Calculations with PBEsol+DMFT in w2dynamics 1.1.5 on the bands of Quantum ESPRESSO 7.5 were used to find the biaxial strain in the (110) plane at which CrCo2Ge (Heusler) has a maximum instantaneous d-shell moment of 3.038 μB, within 0.020 μB. Before these calculations, the structures were relaxed with PBEsol, which is a different method. The DMFT results are for the paramagnetic state at 600 K. Only the settings -4.5, -3, -1.5 and 0 % can be computed.

At 0 %, the first calculation gave 3.224 μB.
The search began at an extreme setting. That run gave a value above the target. All remaining candidates therefore lie on one side. The next run, at -1.5 %, gives 3.137 μB.
Drawing a straight line through the last two results gives about -3.2 % for the target. The closest setting available, -3 %, gave 3.040 μB.
This lies within the tolerance of the target value. No further runs are needed.

The table that follows reports each run in the order of calculation.

```
strain (%)  max. instantaneous moment of a d shell (μB)
0                                                 3.224
-1.5                                              3.137
-3                                                3.040
```